Calculations at the Buckingham level in LAMMPS are used here to find at which biaxial strain in the (001) plane the volume per atom of TiO2 (I4_1/amd) equals 11.539 Å³, within 0.030 Å³. At present, the calculations can be carried out at 0, +1, +2 and +3 % only.

A first run at +3 % comes out at 11.735 Å³.

Our value at this stage is too high, and stretching a crystal usually gives it more volume. The next setting is therefore +2 %, with a result of 11.590 Å³.

Since the value moved the right way but fell short, 0 % is tried next, with a result of 11.335 Å³.

The results at 0 % and +2 % lie on either side of the target. A run at +1 %, between them, gives 11.457 Å³.

Neither +1 % nor +2 % is close enough, although these neighbouring settings give results on either side of 11.539 Å³. Of the two, +2 % is closer, at 11.590 Å³. A linear estimate between them reaches the target at roughly +1.6 %.